## Which of the crystals of four elements has the wanted effective hole mass

Out of 8 crystals of four elements, we want one whose effective hole mass comes to 4.16 mₑ, with a tolerance of 0.10 mₑ. The effective hole mass is computed with r2SCAN+D3(BJ)-ATM in the unnamed code, one candidate after another. Structure relaxation was done beforehand, using PBEsol.

For each candidate, the band gap is known from previous calculations:

```
candidate            band gap (eV)
MgZnHgTe3 (C222)               1.2
SrCaAsI (Pmm2)                 1.1
ZrHf2Si3N8 (P1)                3.1
LaScNb2O8 (Cm)                 3.4
NaLiGa2Se4 (C222_1)            2.5
LaScTa2O8 (Cm)                 3.9
MgZnHgTe3 (C222_1)             1.4
AlGa2In2As5 (R3m)              0.4
```

We can use a trend from earlier results here. For crystals of four elements, those with a larger band gap mostly also have a larger effective hole mass.

For SrCaAsI, the first crystal we try, the result is 0.90 mₑ. Since the result is too low, the next candidate should have a larger band gap. We take LaScTa2O8 (3.9 eV) and get 4.20 mₑ. With this result, the crystal we were after has been found.